The question here is at which pressure the density of NbSnS2 (P6_3/mmc) reaches 6.02 g/cm³, within 0.02 g/cm³. We answer it with PET-OMAD-S calculations in UPET 0.3.1. The available settings for this search are 0, 1.5, 3, 4.5 and 6 GPa, so the answer has to be taken from these alone.

The first run, at 0 GPa, gives 5.61 g/cm³. With the value too low, the choice of the next setting follows from the fact that pressure raises the density. Accordingly, 3 GPa is tried next, and it yields 5.82 g/cm³. Drawing a straight line through the two most recent points gives roughly 5.9 GPa for the target. The closest setting we can use is 6 GPa, and it yields 6.01 g/cm³. The search is therefore complete after three runs.

The runs are gathered below in the order they were performed.

| pressure (GPa) | density (g/cm³) |
|---|---|
| 0 | 5.61 |
| 3 | 5.82 |
| 6 | 6.01 |